At which strain along the line at right angles to a shortest lattice vector under uniaxial stress does the ionisation energy of InBiSe3 (single layer) reach 5.80 eV, within 0.01 eV? We answer this with calculations using PBE in VASP. Runs can be done at 0, +1.2, +2.4 and +3.6 %, and at no other setting.

At 0 %, the first run gives 5.77 eV.

The result of the first run, made at the edge of the range of settings, was below the target. This leaves settings on one side only. Of these, +1.2 % is run next, with the result 5.80 eV.

No further runs are needed, because this value is within the tolerance. In total, the search took two runs.